Matching a required minimum direct gap within crystals of space group P3m1

I ask which of 13 crystals of space group P3m1 has a minimum direct gap of 1.697 eV, within 0.090 eV, and calculate the minimum direct gap for one candidate at a time with HSE06 in VASP. The structures used here had been relaxed beforehand with r2SCAN, not with the method of the calculations themselves. The mean atomic mass of each candidate is already known and is listed below.

```
candidate    mean atomic mass (u)
Ca2Mg4Bi3Sb                    93
ZnCd3Te4                      114
In5BN6                         56
Al2AsP                         40
AlGa2Sb3                       89
Ga5InAs6                       76
AlB3P2N2                       19
Lu2YSc3O9                      48
In6As5P                        91
AlGa2As3                       65
AlGa2P3                        43
AlIn2P3                        58
Mg2Hg4Se3S3                    99
```

For crystals of space group P3m1, earlier results show that a smaller minimum direct gap mostly comes with a higher mean atomic mass. This guides my choice among the candidates.

1. AlGa2Sb3 comes first and gives 0.960 eV.
2. The value falls short of the target. Next comes AlGa2As3, with a lower mean atomic mass of 65 u, and it gives 1.685 eV.

With this result the crystal matches the target, and I stop.